## Searching films that contain tin for a crystal of given electron affinity

Out of 14 films that contain tin, which has an electron affinity of 3.85 eV, within 0.20 eV? I computed candidates one after another with PBE in VASP. The mean nearest-neighbour distance of every candidate is already known from previous calculations:

| candidate | crystal structure | film | mean nearest-neighbour distance (Å) |
|---|---|---|---|
| SiSnSeO3(100) | – | 9 Å, Se at the surface | 1.907 |
| GeSnO4(010) | P2_1/c | 9.9 Å | 1.896 |
| Ba2SnO4(001) | I4/mmm | 20.2 Å | 2.278 |
| CdSnO3(001) | C2/m | 14.4 Å | 2.083 |
| Sr2TiSnO6(100) | P4/mbm | 8.5 Å | 2.051 |
| BaSnS2(010) | P2_1/c | 12.5 Å | 2.725 |
| GeSnTeS(11-20) | R3m | 8.3 Å | 2.608 |
| MgSnN2(11-20) | P3m1 | 5.2 Å | 2.021 |
| Si5SnC6(10-10) | P31m | 9.5 Å | 1.860 |
| LuAuSn(110) | half-Heusler | 4.7 Å | 2.793 |
| Cs2SnI6(111) | Fm-3m | 20.9 Å | 3.190 |
| Mg2SiSnN4(100) | I-4 | 9.5 Å | 1.873 |
| Sn2Pb3SeS4(11-20) | R3m | 8.5 Å | 2.714 |
| SnPb2SeS2(11-20) | P3m1 | 4.3 Å | 2.713 |

Among films that contain tin, those with a larger mean nearest-neighbour distance have mostly had a smaller electron affinity in earlier results. That guides which candidate to try.

1. The first candidate is CdSnO3(001), with an electron affinity of 6.22 eV.
2. Above the target. A larger mean nearest-neighbour distance is tried with LuAuSn(110) (2.793 Å), which gives 3.56 eV.
3. Linear estimate: the target sits at a mean nearest-neighbour distance near 2.716 Å. Of the remaining candidates, Sn2Pb3SeS4(11-20) (2.714 Å) is closest, giving 3.34 eV.
4. The result of Sn2Pb3SeS4(11-20) moved away from the target, so the mean nearest-neighbour distance is only part of the picture. As the value fell short of the target, GeSnTeS(11-20), whose mean nearest-neighbour distance is smaller at 2.608 Å, was calculated next and gave 3.91 eV.

That is the one, so no further candidates need to be checked.